### Searching crystals that contain ruthenium for a target formation energy

We want a crystal with a formation energy of −1.469 eV/atom, give or take 0.100 eV/atom, from a set of 15 crystals that contain ruthenium. Each candidate gets its own MACE-MPA-0 calculation in MACE. For reference, the table below gives the mean nearest-neighbour distance of the candidates, taken from earlier calculations.

| candidate | structure | mean nearest-neighbour distance (Å) |
|---|---|---|
| Ba4TiRuSn2O12 | I4/mmm | 2.2011 |
| TiTaRu4 | F-43m | 2.6833 |
| BaRu3Pb2O9 | P4/mmm | 2.1620 |
| Ni2PdPtRu2Si3 | Amm2 | 2.3346 |
| NiPtRu2 | C2/m | 2.6198 |
| CoNiRu2 | R-3m | 2.5839 |
| GaRu2 | P6/mmm | 2.5644 |
| HfRuSn2O6 | C2/m | 2.1239 |
| IrRu | CsCl type | 2.6861 |
| Ni2Ru3 | P-3m1 | 2.4369 |
| SrZnRuO4 | I4mm | 1.9932 |
| AlNiCuRu | P4mm | 2.5022 |
| La4Mn3RuSi4 | Pmm2 | 2.6525 |
| Ca2RuPbO6 | P4/mmm | 2.1647 |
| Al3Ru | R-3m | 2.6041 |

We can use a trend seen before in crystals that contain ruthenium: a larger mean nearest-neighbour distance mostly comes with a higher formation energy. It points to the next candidate.

The first candidate is Ni2Ru3. Its formation energy comes out at 0.555 eV/atom.

That is too high, so next is a crystal with a smaller mean nearest-neighbour distance. This is SrZnRuO4, at 1.9932 Å, and it gives −1.508 eV/atom.

Found it after two runs. The search ends.